**Progress report: biaxial strain in the (0001) plane and the density of BaW6O18 (P6mm)**

The question for BaW6O18 (P6mm) is at which biaxial strain in the (0001) plane its density reaches 6.620 g/cm³, within 0.040 g/cm³. I am answering it with PBEsol calculations in VASP 6.6.1. I can only run calculations at the following settings: -3, -1.5, 0, +1.5 and +3 %.

At +1.5 % I get 6.796 g/cm³.

The value so far was too high. Since stretching a crystal usually lowers its density, I moved to +3 %, on the side this points to, and obtained 6.610 g/cm³.

This result lies within the tolerance, and I ended the search at this point.

From interpolation between the runs, I put the exact point for 6.620 g/cm³ at about +2.92 %.